The target is an effective electron mass of 0.613 mₑ, within 0.030 mₑ. The candidates are 13 crystals of space group P3m1. They are calculated one after the other with PBE in GPAW 26.7.0.

Earlier calculations give the band gap for each candidate. The values are listed below.

```
candidate     band gap (eV)
Zn2CdSe3               0.71
Al3InB2N6              1.02
CdPb2Te2Se             0.97
Tl9Sb2AsS9             1.50
ZnPbTe2                0.60
CuAgCl2                0.32
Al2InP3                1.35
Cs3BiSbBr9             2.31
Zn5PbS6                0.70
Ca3Se2S                2.06
SiGeSn4O8              1.37
BaZr2TiPb2O9           2.60
B2PN                   0.44
```

For crystals of space group P3m1, band gap and effective electron mass mostly rise together in earlier results. A larger band gap thus points to a larger effective electron mass. This rule is limited to crystals of space group P3m1. The first candidate is Al3InB2N6. Its effective electron mass comes out at 0.489 mₑ. This is too low. The next candidate should have a larger band gap. Al2InP3, at 1.35 eV, gives 0.360 mₑ. The result for Al2InP3 moved away from the target, against the rule of thumb. So the band gap is not all that counts. The search continues. Since the result is too low, the next choice is Ca3Se2S, with a larger band gap of 2.06 eV. The calculation gives 0.595 mₑ. Its result meets the target of 0.613 mₑ. This crystal is the answer.